At what biaxial strain in the (111) plane does the in-plane stress of WS3 (ReO3 type) reach -2.176 GPa, within 0.300 GPa? Calculations with r2SCAN in GPAW answer this. Calculations can be done for -2.4, -1.2, +1.2 and +2.4 % and for no other setting.

Start at -2.4 %. This gives -3.036 GPa. So far the result is too low. We know that more stretching needs more tensile stress. That points to +1.2 %, which gives 1.461 GPa.

A linear estimate from the last two points gives about -1.7 %. We run the closest available setting, -1.2 %, and get -1.507 GPa. Between -2.4 % and -1.2 % there is no further setting to try. Their results enclose -2.176 GPa but lie outside the tolerance. -1.2 % comes closest, with -1.507 GPa. Interpolating gives roughly -1.7 %.